To determine the strain along [0001] under uniaxial stress that gives Ti2NbN3 (P-3m1) a transverse strain of -0.237 % (within 0.050 %), I performed calculations with PBE in VASP 6.6.1. Calculations are available only at the following settings: -1.5, -0.75, +0.75 and +1.5 %.

A first calculation at -0.75 % yields 0.238 %.

It is known that a crystal that is stretched in one direction usually shrinks across it. With the current value too high, this points me towards +0.75 %, where the result is -0.232 %.

This lies within the tolerance of the target, so I end the search here, after two runs.